Searching crystals that contain sulfur for a given density

This search runs through 14 crystals that contain sulfur one by one. It stops at a density of 4.4 g/cm³, within 0.1 g/cm³. All calculations use PBE in VASP 6.6.1.

The table below gives the known mean atomic mass of each candidate.

| candidate | mean atomic mass (u) |
|---|---|
| CrSiS (R3m) | 37 |
| MgBe2S3 (P4/mmm) | 23 |
| S3N2O (P6/mmm) | 23 |
| Ga2TeS5 (F-43m) | 53 |
| MoS2 (rutile) | 53 |
| GaS2 (P4/mmm) | 45 |
| MgGa2S5 (P6/mmm) | 41 |
| Cd2S5 (C2) | 55 |
| MgZn3Se3S (P2_1) | 61 |
| LiPS3 (P6_3/mmc) | 27 |
| Na4AgS3 (I4/mmm) | 37 |
| Al3S4I (Pm) | 42 |
| Sn2S3 (P-3m1) | 67 |
| WTeS4 (F-43m) | 73 |

For crystals that contain sulfur, mean atomic mass and density tend to rise together. Earlier results show a higher mean atomic mass mostly paired with a higher density. This steers the choice.

The search starts with GaS2. The result is 3.5 g/cm³.

The value lies below the target. A candidate with a higher mean atomic mass is needed. Cd2S5, at 55 u, gives 3.6 g/cm³.

Too low. Sn2S3, with a higher mean atomic mass of 67 u, comes next. It yields 4.4 g/cm³.

This crystal meets the target of 4.4 g/cm³. The search stops.